### The biaxial strain in the (0001) plane at which LiNbS3 (R3c) reaches a target effective hole mass

The question here is which biaxial strain in the (0001) plane gives LiNbS3 (R3c) an effective hole mass of 0.674 mₑ, to within 0.010 mₑ. Calculations with PBE, run in SIESTA, are used to answer it. Structural relaxation was not part of these runs. It had been done before, with r2SCAN. Within this protocol, a run can be made at each of -4.5, -3, -1.5 and 0 %, and at no setting outside this list.

Run 1 is made at −3 %. It gives 0.655 mₑ. The value is too low so far. To learn how it responds, the next run is at 0 %, giving 0.774 mₑ.

The runs at −3 % and 0 % fall on either side of the target, so we try −1.5 % between them and obtain 0.709 mₑ. Settings −3 % and −1.5 % are adjacent, and their results enclose the target of 0.674 mₑ. Both miss it by more than the tolerance. The best available choice is −3 %, which gives 0.655 mₑ. A straight line between the two points crosses the target near −2.5 %.

Each run mentioned above appears once in the table below, in the order of execution.

\begin{tabular}{lr}
\hline
strain (\%) & hole mass (mₑ) \\
\hline
-3 & 0.655 \\
0 & 0.774 \\
-1.5 & 0.709 \\
\hline
\end{tabular}